Picking a crystal by its density: a look at crystals of space group Fm-3m

Which of 13 crystals of space group Fm-3m has a density of 15.0 g/cm³, within 0.5 g/cm³? To find out, we calculate the density with PBE in VASP, one candidate at a time.

What we already know is the mean atomic mass of each crystal:

\begin{tabular}{lr}
\hline
candidate & mean atomic mass (u) \\
\hline
In3Cd & 114 \\
Al7Sn & 38 \\
MoP3 & 47 \\
C7N & 12 \\
Sc3C & 37 \\
AlC3 & 16 \\
YbTi3 & 79 \\
Li6NbBe2 & 17 \\
Bi3F & 161 \\
K3Pb & 81 \\
Ge3Cl & 63 \\
Au3Ir & 196 \\
Na6Hf & 45 \\
\hline
\end{tabular}

Previous results give us a rule of thumb for crystals of space group Fm-3m. When their mean atomic mass is higher, their density is mostly higher too, and this guides the choice.

K3Pb goes first, and its density comes out at 2.9 g/cm³.

The value lies below the target. A crystal with a higher mean atomic mass should help, so Bi3F (161 u) is next, giving 10.2 g/cm³.

That falls short of the target, which points to a higher mean atomic mass. The choice is Au3Ir, with a mean atomic mass of 196 u, and it comes out at 19.0 g/cm³.

Here the search runs out of options. The results and the rule behind the search agree that the mean atomic mass should lie between 161 u and 196 u, and no candidate we have not yet tried comes within those bounds. For comparison, Au3Ir got closest, at 19.0 g/cm³.